Goal: find among 10 films with (11-20) faces that contain tellurium a crystal whose electron affinity is 4.003 eV, within 0.050 eV. Each candidate was calculated separately with PBEsol in GPAW 26.7.0. We did not relax the structures again. They had been relaxed earlier with PBE.

The table below lists the band gap of each candidate, taken from earlier calculations.

| candidate | crystal structure | film | band gap (eV) |
|---|---|---|---|
| GaAuTe2(11-20) | R3m | 6.8 Å | 0.25 |
| GeTe(11-20) | R3m | 16.9 Å | 0.70 |
| Cd3Hg3Te2Se4(11-20) | – | 7 Å, Se at the surface | 0.77 |
| MgCd2Te2Se(11-20) | P3m1 | 9.1 Å | 1.51 |
| MgCd3Te2Se2(11-20) | P3m1 | 6.8 Å | 1.81 |
| Pb3TeSeS(11-20) | P3m1 | 4.4 Å | 1.50 |
| GeSn2Te2Se(11-20) | P3m1 | 8.7 Å | 0.77 |
| Zn4TeSe2S(11-20) | P3m1 | 4.1 Å | 2.97 |
| CdTe(11-20) | wurtzite | 7.0 Å | 1.72 |
| MgZnTe2(11-20) | P3m1 | 13.4 Å | 1.83 |

Earlier results had shown that, for films with (11-20) faces that contain tellurium, the band gap and electron affinity mostly move in opposite directions, a larger band gap going with a smaller electron affinity. This informed the choice. A first calculation for GaAuTe2(11-20) gave 4.632 eV. The value was above the target. We moved to a larger band gap and took Pb3TeSeS(11-20) (1.50 eV), which gave 3.400 eV. The result fell short of the target, so we went to GeTe(11-20), whose band gap of 0.70 eV is smaller. It gave 4.018 eV. That matched the target of 4.003 eV, and no further crystals were checked.